**SrSnO3 (cubic perovskite): setting the density by adjusting the pressure**

The aim was a density of 6.28 g/cm³ for SrSnO3 (cubic perovskite), within 0.02 g/cm³, by adjusting the pressure. All runs were PBEsol calculations in VASP 6.6.1. The set-up only allows runs at 0, 2.5, 5 and 10 GPa, so I can't check any intermediate values.

I started at 10 GPa, which gave 6.65 g/cm³. So far the value had come out too high. As pressure raises the density, the sensible next step was 5 GPa, and that run gave 6.48 g/cm³. Drawing a straight line through the last two results gives about -0.9 GPa for the target. The closest setting I could use was 0 GPa, and there the result was 6.29 g/cm³. That falls within the tolerance, so no further runs were needed.